The aim here is to find, among 8 crystals of space group P4/mmm that contain tungsten, one with a density of states near the Fermi level of 1.16 states/eV per atom to within 0.02 states/eV per atom. Each candidate is calculated in turn using PW91 in SIESTA. For guidance, the table below gives the known mean atomic mass of every candidate.

```
candidate	mean atomic mass (u)
NiW	121.3
WClO2	62.8
Cu2PtW	126.5
WBrO2	73.9
WO2F	58.7
Ta2PtW	185.2
PtWMo2	142.7
Al5CoW2	70.2
```

Among crystals of space group P4/mmm that contain tungsten, earlier results indicate that the mean atomic mass and the density of states near the Fermi level tend to rise together. This is used to guide the choice.

1. The search opens with NiW, and its density of states near the Fermi level is 0.96 states/eV per atom.
2. That is too low, so we turn to a crystal with a higher mean atomic mass: Cu2PtW, whose mean atomic mass is 126.5 u. It gives 1.17 states/eV per atom.

This crystal fits the target of 1.16 states/eV per atom, which ends the search.